This section searches 13 films with (11-20) faces for one with an ionisation energy of 5.391 eV within 0.090 eV. Each candidate's ionisation energy is calculated in turn with PBEsol, using the unnamed plane-wave code. The band gap of each candidate is known from earlier calculations and is listed below.

| candidate | crystal structure | film | band gap (eV) |
|---|---|---|---|
| In5Sb2AsP2(11-20) | R3m | 4.4 Å | 1.430 |
| AlInAs2(11-20) | R3m | 8.3 Å | 1.138 |
| SrZn2Sb2(11-20) | P-3m1 | 9.0 Å | 0.731 |
| Y3AlN4(11-20) | R-3m | 5.0 Å | 0.235 |
| CdHgTeSe(11-20) | R3m | 6.7 Å | 0.915 |
| Li2SnN2(11-20) | P-3m1 | 9.8 Å | 0.801 |
| Zr2AuIrSn2(11-20) | R3m | 4.5 Å | 0.148 |
| ScInSe2(11-20) | R3m | 3.8 Å | 1.688 |
| Ge3Sn(11-20) | P3m1 | 8.3 Å, H-capped | 1.096 |
| KClO3(11-20) | R3m | 17.1 Å | 5.115 |
| GdScO3(11-20) | – | 7 Å, Sc at the surface | 2.646 |
| Ga2InB2Sb5(11-20) | R3m | 4.1 Å | 1.019 |
| Ca2BrCl3(11-20) | P-6m2 | 9.4 Å | 4.150 |

For films with (11-20) faces, previous results indicate that the ionisation energy is mostly higher where the band gap is larger, and the search makes use of this.

The search starts with KClO3(11-20), which gives 6.388 eV. This is too high, so a crystal with a smaller band gap comes next: Ca2BrCl3(11-20), whose band gap is 4.150 eV. It gives 6.151 eV. Drawing a straight line through the two latest results gives a band gap of about 1.055 eV. Ga2InB2Sb5(11-20), with 1.019 eV, is the nearest of those remaining and gives 5.026 eV. A straight line through the two most recent results gives an estimated band gap of 2.035 eV for the target. ScInSe2(11-20), whose band gap of 1.688 eV is the nearest available, gives 5.356 eV. This crystal is therefore the one being looked for.